Search over 12 films that contain tin for a surface energy of 0.169 J/m², within 0.040 J/m². Method: MACE-MPA-0. Program: MACE 0.3.16. One candidate per run. The table below gives the mean nearest-neighbour distance of every candidate. These values come from earlier calculations.

| candidate | crystal structure | film | mean nearest-neighbour distance (Å) |
|---|---|---|---|
| CuSnAs2(110) | I-42d | 4.1 Å | 2.42 |
| SnPbTeSe(100) | P4/nmm | 8.8 Å | 2.92 |
| InPdSn(11-20) | P3m1 | 6.8 Å | 2.68 |
| Ni3CuSn2(001) | Immm | 19.1 Å | 2.55 |
| ZnSnTeC(11-20) | R3m | 3.8 Å | 2.16 |
| FeRu2Sn(110) | Heusler | 8.7 Å | 2.64 |
| Sn3Se2S(10-10) | P-3m1 | 3.6 Å | 2.70 |
| Ge3Sn2Te4Se(11-20) | R3m | 4.3 Å | 2.78 |
| AuSn4(001) | Ccce | 6.6 Å | 2.77 |
| ZnSnN2(11-20) | P-6m2 | 3.6 Å | 2.09 |
| CuAuSn(001) | I4/mmm | 6.5 Å | 2.78 |
| Cu3Sn(0001) | P6_3/mmc | 4.3 Å | 2.62 |

For films that contain tin, earlier results indicate that the surface energy is mostly lower where the mean nearest-neighbour distance is larger. The search uses this to decide which candidate to try. First candidate: CuSnAs2(110), with 0.504 J/m². That is too high. So the next candidate has a larger mean nearest-neighbour distance: Cu3Sn(0001), with 2.62 Å. It gives 0.775 J/m². Cu3Sn(0001) goes against the rule of thumb. Its result is further from the target. The mean nearest-neighbour distance alone does not decide. The search continues. To come down, the search turns to a larger mean nearest-neighbour distance: SnPbTeSe(100) (mean nearest-neighbour distance 2.92 Å) yields 0.177 J/m². That matches 0.169 J/m². Search done after three runs.